Selection of crystals that contain boron by band gap

The aim is to identify, among 9 crystals that contain boron, a crystal whose band gap is 0.651 eV within 0.100 eV. Calculations with LDA in GPAW are performed on one candidate at a time. The calculations rest on crystal structures obtained beforehand by relaxation with r2SCAN+rVV10. For all candidates, the mean atomic mass is available beforehand and appears in the table that follows.

```
candidate  structure  mean atomic mass (u)
InB2Sb3         Fmm2                 83.62
GaBAsP           R3m                 46.61
Al2B4P3N3       Amm2                 19.35
AlBN2          P-6m2                 16.45
InBN2           Aem2                 38.41
AlB2N3          Cmcm                 15.10
GaB2N3          Amm2                 22.23
GaBN2           Aem2                 27.14
Ga3B3AsN5       P3m1                 32.21
```

In crystals that contain boron, a higher mean atomic mass has usually been associated with a smaller band gap. This observation, limited to crystals that contain boron, guides the order in which candidates are examined.

1. The initial candidate, InBN2, gives a value of 1.009 eV.
2. This result is too high, so a crystal with a higher mean atomic mass is taken next: GaBAsP, whose mean atomic mass is 46.61 u. It gives 0.611 eV.

Accordingly, this is the crystal sought, and no further candidates need to be examined.